Search for a chosen change in volume per atom among hafnium-doped crystals that contain oxygen

The search looks among 11 hafnium-doped crystals that contain oxygen for one with a change in volume per atom of 1.118 %, within 0.100 %. Each candidate is calculated in turn with PBEsol in VASP.

The following table shows the distance to the site's neighbours for each candidate, taken from earlier calculations.

| candidate | crystal structure | defect | mean distance to neighbours (Å) |
|---|---|---|---|
| ZrTiO4 | P2/c | Hf-doped, cell of 24 atoms | 2.1848 |
| Ba2ZrTaO6 | Fm-3m | Hf-doped, cell of 40 atoms | 2.0929 |
| TiO2 | I4_1/amd | Hf-doped, −1% biaxial strain in the (001) plane, cell of 30 atoms | 2.0362 |
| Sr3Ti2O7 | I4/mmm | Hf-doped, cell of 24 atoms | 2.0472 |
| BaSrTi2O6 | Pmm2 | Hf-doped, cell of 40 atoms | 2.0479 |
| Ce2YO3 | P-3m1 | Hf-doped, cell of 24 atoms | 2.1984 |
| Li2NbAsO6 | R3 | Hf-doped, cell of 40 atoms | 2.0702 |
| Li2NbBiO6 | R-3 | Hf-doped, cell of 40 atoms | 2.0545 |
| SrTiO3 | cubic perovskite | Hf-doped, cell of 35 atoms | 2.0324 |
| NbPO5 | P4/nmm | Hf-doped, cell of 28 atoms | 2.0206 |
| Ba2Zr7O16 | R-3 | Hf-doped, cell of 25 atoms | 2.0885 |

In hafnium-doped crystals that contain oxygen, the distance to the site's neighbours and the change in volume per atom mostly move in opposite directions, as earlier results show. Those with a larger distance to the site's neighbours thus tend to have a smaller change in volume per atom. This guided the search.

The search begins with Hf-doped ZrTiO4, which gives -0.465 %. This is too low. A crystal with a smaller distance to the site's neighbours is next. This is Hf-doped Ba2ZrTaO6, with a distance to the site's neighbours of 2.0929 Å. It gives -0.333 %. The result is too low. The next crystal, Hf-doped TiO2, has a smaller distance to the site's neighbours of 2.0362 Å. It yields 1.913 %. A straight line through the two latest results points to a distance to the site's neighbours near 2.0563 Å. Hf-doped Li2NbBiO6 has a distance to the site's neighbours of 2.0545 Å, the closest among those left. The result is 1.080 %. This is the crystal that was looked for. No further crystals were checked.